At which biaxial strain in the (100) plane does Ca2SiO4 (Pnma) reach an in-plane stress of -1.718 GPa, within 0.300 GPa? This is determined by calculations with rigid-ion Morse in LAMMPS 22 Jul 2025. No runs are provided outside the set -2, -1, +1 and +2 %.

Starting value: 3.128 GPa at +2 %. Value so far: too high. Physically, more stretching needs more tensile stress. The search therefore moves to +1 %, with the result 1.598 GPa. A linear estimate based on the last two runs gives -1.2 %. The closest available setting is -1 %. It yields -1.652 GPa. This value meets the target within the tolerance, and the search is finished after three runs.